This section determines the biaxial strain in the (001) plane at which ZrVSiGe (Pmm2) attains an in-plane stress of 2.4 GPa, within 0.5 GPa, using PBE calculations carried out in VASP 6.6.1. Calculations are available at -2.4, -1.2, +1.2 and +2.4 % and at no other settings.

At -2.4 %, the starting point, the result is -5.4 GPa. So far the result is too low. It is known that more stretching needs more tensile stress, and this points the search toward -1.2 %. The value there is -2.9 GPa. According to a straight line through the two most recent results, the target lies at about +1.3 %. Since the nearest setting available is +1.2 %, the next run is made there and gives 2.4 GPa. With this result inside the tolerance, the search stops here, having taken three runs.